### ReMoO6 (P4/mmm): adjusting biaxial strain in the (001) plane to reach a set in-plane stress

Runs with LDA in the unnamed plane-wave code search for the biaxial strain in the (001) plane that brings the in-plane stress of ReMoO6 (P4/mmm) to -15.858 GPa, within 1.000 GPa. Runs are possible only at -2, -1, +1 and +2 %.

Run one: +2 %, giving 12.227 GPa. The value so far is too high. Since more stretching needs more tensile stress, the next setting is -1 %. It gives -7.677 GPa.

A straight line through the last two runs reaches the target near -2.2 %. The nearest available setting is -2 %, which gives -16.107 GPa. This lies within the tolerance. Done in three runs.